Let us find the biaxial strain in the (110) plane at which Sr2TiNbO6 (P4/mmm) reaches a mean nearest-neighbour distance of 2.1160 Å, to within 0.0010 Å. We try settings one at a time, calculating each with SIESTA at the PBEsol level. For this exercise, a calculation can be done at -2.4, -1.6, -0.8 and 0 %, but not in between or beyond these values.

We start at 0 %. The result is 2.1244 Å. So far the result is too high. Here it helps that stretching a crystal usually moves its atoms apart. Following that, we move to −1.6 %, which gives 2.1074 Å.

Using a linear estimate through the last two points gives about −0.79 %. The nearest setting is −0.8 %, and there the value is 2.1164 Å. That is within the tolerance of the target, so no further runs are needed.

For reference, here are all the runs from this exercise, in the order they were carried out.

```
strain (%)  mean nearest-neighbour distance (Å)
0                                        2.1244
−1.6                                     2.1074
−0.8                                     2.1164
```